# Finding a target Fermi velocity among crystals of space group P4/mmm that contain ruthenium

The task is to find, among 9 crystals of space group P4/mmm that contain ruthenium, one with a Fermi velocity of 8.1 ×10⁵ m/s, to within 0.1 ×10⁵ m/s. Each candidate is calculated separately with WC in GPAW.

Previous calculations provide the volume per atom of each candidate. They are listed in the table below.

```
candidate  volume per atom (Å³)
TiRu2Mo                    14.3
AgRu                       15.1
Al2Ru                      16.7
NbCo2Ru                    12.6
TiTaRu2                    14.9
Co2RuMo                    12.2
NiRu                       12.0
RuW                        14.6
TaCo2Ru                    12.7
```

Earlier data on crystals of space group P4/mmm that contain ruthenium show a tendency that helps here. Those with a larger volume per atom mostly also have a higher Fermi velocity, and the next candidate is chosen accordingly. The first candidate is Co2RuMo, with a Fermi velocity of 3.2 ×10⁵ m/s. Because this is too low, we try Al2Ru, which has a larger volume per atom (16.7 Å³), and obtain 8.1 ×10⁵ m/s. That is within the tolerance of the target, and this crystal is the one we wanted.